The search covers 12 crystals that contain lanthanum and seeks a formation energy of −0.8164 eV/atom, within 0.1000 eV/atom. The formation energy of each candidate is calculated separately with r2SCAN in VASP. Earlier calculations provide the mean nearest-neighbour distance for all candidates. These values are collected below.

```
candidate    structure  mean nearest-neighbour distance (Å)
LaAl2As2         P-3m1                               2.6288
LaTiO3            P3m1                               2.1698
La2TaNbO8           P2                               2.0012
La4HfTi3O14       R-3m                               2.0724
LaInO3            Pnma                               2.2114
LaInAu2O4         C2/m                               2.0810
LaLuBiP            R3m                               2.9625
KLaAs             Imm2                               3.1228
La4BiSb3         Pm-3m                               3.2916
LaLuMgO4          Aem2                               2.0749
LaCu2Ge2        I4/mmm                               2.6169
La2YCd3          P-3m1                               3.2943
```

Among crystals that contain lanthanum, a larger mean nearest-neighbour distance mostly goes with a higher formation energy, according to earlier results. The search makes use of this.

The first candidate is LaLuBiP, with a formation energy of −1.4011 eV/atom.

This result is too low, so the next candidate has a larger mean nearest-neighbour distance: KLaAs, with 3.1228 Å. It gives −0.7575 eV/atom.

This crystal matches the target −0.8164 eV/atom, so the search stops here after two runs.